At what biaxial strain in the (0001) plane does Al2Ga6AsP7 (P3m1) reach a volume per atom of 20.713 Å³, within 0.040 Å³? To find out, I run calculations with PBEsol in VASP 6.6.1. For reference, the settings that can be run are 0, +0.75, +1.5 and +2.25 %. Values in between cannot be computed directly.

Starting at 0 %, the calculation gives 20.473 Å³. The value so far is too low. Since stretching a crystal usually gives it more volume, the next run moves to +0.75 %, which gives 20.718 Å³. With this result inside the tolerance, the search is complete after two runs. To reach exactly 20.713 Å³, the interpolation between runs suggests about +0.735 %.